The task: find the biaxial strain in the (001) plane at which Zr11VO24 (Pmm2) has a density of 5.71 g/cm³, give or take 0.01 g/cm³. Each trial is a PBE calculation run in the unnamed plane-wave code. The available settings are limited to 0, +1, +2 and +3 %.

At +3 %, the first calculation gives 5.56 g/cm³.
So far the result is too low. Here it helps that stretching a crystal usually lowers its density. Following that, we move to +1 %, which gives 5.71 g/cm³.
This meets the target of 5.71 g/cm³ within the tolerance, which took two runs in all.